# Searching crystals of space group P3m1 for a target Young's modulus

This part records a search among 8 crystals of space group P3m1 for a Young's modulus of 45 GPa, within 10 GPa. Each candidate was calculated on its own with PET-OMAD-S in UPET 0.3.1. For reference, this table shows the volume per atom of each candidate from earlier calculations.

| candidate | volume per atom (Å³) |
|---|---|
| Zn2HgTeSe2 | 26.267 |
| NbWC | 13.002 |
| Zn2Hg2TeS3 | 24.029 |
| Ga3In4BSb8 | 29.881 |
| Ta2W3C2N3 | 10.421 |
| ZrSi3Ge3C | 19.642 |
| Zr3Hf2VN6 | 11.036 |
| CaGeBH | 12.874 |

In my earlier results for crystals of space group P3m1, those with a larger volume per atom mostly have a lower Young's modulus. I used this to guide the choice, but only within crystals of space group P3m1.

I calculated CaGeBH first. The result was 175 GPa. Too high. I picked ZrSi3Ge3C next, with a larger volume per atom of 19.642 Å³, and obtained 104 GPa. The last two results place the target at a volume per atom of about 25.266 Å³ on a straight line. Nearest among the remaining crystals is Zn2HgTeSe2 (26.267 Å³), which gave 53 GPa. This crystal is the one I was looking for, so the search ends here.